## Finding the biaxial strain in the (010) plane that gives W2MoSi6 (C2/m) the wanted volume per atom

The question here is what biaxial strain in the (010) plane brings the volume per atom of W2MoSi6 (C2/m) to 13.305 Å³, to within 0.020 Å³. Calculations with PBEsol in VASP answer it. The runs are limited to the following settings: -1, -0.5, 0, +0.5 and +1 %.

Run 1 at 0 % comes out at 13.349 Å³. The value so far is too high. Since stretching a crystal usually gives it more volume, the next run goes to -0.5 %, which gives 13.250 Å³. Neither -0.5 % nor 0 % gets within the tolerance, although the target of 13.305 Å³ lies between their results and the two settings are neighbours. Closest result: 13.349 Å³, from 0 %. By linear interpolation the target corresponds to about -0.22 %.